# Finding a crystal with a chosen mean nearest-neighbour distance among crystals of space group I-42d

Among 9 crystals of space group I-42d, we want the one that reaches a mean nearest-neighbour distance of 2.139 Å, within 0.030 Å. We compute the mean nearest-neighbour distance with MACE-MPA-0 in MACE 0.3.16, one crystal after another.

For each candidate, the mean atomic mass is already known. Here it is:

```json
[
  {"candidate": "MgCl2", "mean atomic mass (u)": 32},
  {"candidate": "Y2AsPO8", "mean atomic mass (u)": 34},
  {"candidate": "GeO2", "mean atomic mass (u)": 35},
  {"candidate": "CaTiN2", "mean atomic mass (u)": 29},
  {"candidate": "MgSnP2", "mean atomic mass (u)": 51},
  {"candidate": "Mg2SO", "mean atomic mass (u)": 24},
  {"candidate": "GaAuS2", "mean atomic mass (u)": 83},
  {"candidate": "B2TeC", "mean atomic mass (u)": 40},
  {"candidate": "HgCl2", "mean atomic mass (u)": 90}
]
```

Earlier results for crystals of space group I-42d show that those with a higher mean atomic mass mostly have a larger mean nearest-neighbour distance. We use that to pick which candidate to try.

We begin with GaAuS2 and get 2.376 Å. That lands too high. We choose MgSnP2, which has a lower mean atomic mass of 51 u, and get 2.536 Å. With MgSnP2, we move further from the target instead of closer. So mean atomic mass doesn't decide everything, and we go on. Since we're above the target, we try Mg2SO, with its lower mean atomic mass of 24 u. It gives 2.125 Å. That is the one we want, so we stop the search after three runs.